Calculations with PBE in VASP 6.6.1 are used to answer one question: at which biaxial strain in the (100) plane does ZrTiO4 (Cmmm) reach a minimum direct gap of 2.27 eV, within 0.01 eV? The available settings are limited to -1.6, -0.8, 0, +0.8 and +1.6 %. Other settings cannot be computed.

The search begins at +1.6 %, and this run gives 2.12 eV. The opening run, at one extreme of the settings, fell short of the target. Because of this, only settings on one side are left. We try +0.8 % next and obtain 2.16 eV. Following the straight line through the last two runs leads to about −1.40 %. So the next run is at −1.6 %, which yields 2.27 eV. This is within the tolerance of the target, so the search ends after three runs.